Setting biaxial strain in the (0001) plane so that AlF3 (R-3c) has the wanted isotopically pure lattice thermal conductivity at 300 K

Which biaxial strain in the (0001) plane gives AlF3 (R-3c) an isotopically pure lattice thermal conductivity at 300 K of 17.26 W/(m K), within 0.20 W/(m K)? Each run is a PBEsol calculation in VASP. Runs are limited to -3, -1.5, 0 and +1.5 %.

Initial setting +1.5 % gives 16.23 W/(m K). First run at an extreme setting: the value is too low. All remaining settings lie on one side of it. Next is -1.5 %, with a result of 18.34 W/(m K). The last two points put the target near 0.0 % on a straight line. Run at 0 %, the nearest available, gives 17.26 W/(m K). That lies close enough to the target of 17.26 W/(m K), and the search stops here after three runs.